# Matching a wanted volume per atom in Si2GeSn2 (R3m) by changing the biaxial strain in the (0001) plane

At what biaxial strain in the (0001) plane does Si2GeSn2 (R3m) reach a volume per atom of 26.772 Å³, to within 0.080 Å³? I run PET-MAD-S 1.6 calculations in UPET 0.3.1 to answer that. The available runs cover -2, -1, 0, +1 and +2 %, with nothing in between.

My first run is at 0 %. It gives 26.456 Å³. So far the value comes out too low. I choose +1 % next because stretching a crystal usually gives it more volume, and it gives 26.823 Å³. That is within the tolerance, and the search stops here.